The task is to find the biaxial strain in the (11-20) plane at which WN (WC type) has a volume per atom of 10.36 Å³, to within 0.01 Å³. The calculations use revPBE in Quantum ESPRESSO. Keep in mind that runs are possible only at -1.5, -1, -0.5 and 0 %.

The first run, at 0 %, gives 10.42 Å³. The current value is too high, and since stretching a crystal usually gives it more volume, we choose -0.5 % for the next run. It yields 10.36 Å³. This matches the target of 10.36 Å³ within the tolerance, so the search stops after two runs.